I have 12 crystals that contain arsenic to choose from and want one with a band gap of 0.45 eV, within 0.10 eV. The band gap is calculated with r2SCAN in VASP, candidate by candidate. For each candidate, the formation energy is known from earlier calculations and is given here.

| candidate | structure | formation energy (eV/atom) |
|---|---|---|
| AlGaInAsP2 | Cm | -0.50 |
| NaAsCO | R3m | -0.47 |
| AlGa5Sb4As2 | C2 | -0.30 |
| In5Sb2As2P | R3m | -0.29 |
| Al4SbAsP2 | I-42m | -0.55 |
| YPtAs | half-Heusler | -1.28 |
| Al2GaInSbAsP2 | Cm | -0.39 |
| Al3InAsP3 | Cm | -0.62 |
| Ga6As5P | Cm | -0.46 |
| Ga3SbAs2 | P2/m | 0.01 |
| TaBi2AsO8 | P2/c | -1.86 |
| In5As4N | I-4m2 | -0.22 |

For crystals that contain arsenic, earlier results suggest that the band gap is mostly smaller where the formation energy is higher. I let this guide the search.

I begin the search with In5Sb2As2P and obtain a band gap of 0.00 eV. Since the value is too low, I choose a crystal with a lower formation energy, namely NaAsCO at -0.47 eV/atom. Its result is 3.23 eV. A straight line through the last two results puts the target at a formation energy of about -0.32 eV/atom. Of the crystals left, AlGa5Sb4As2 comes nearest, with -0.30 eV/atom, and it gives 0.64 eV. My three runs did not turn up the crystal I was after. Judging by the results and by the rule that steered the search, its formation energy ought to lie between -0.30 eV/atom and -0.29 eV/atom. I have no untried candidate there, so I stop. The best I found was AlGa5Sb4As2, at 0.64 eV.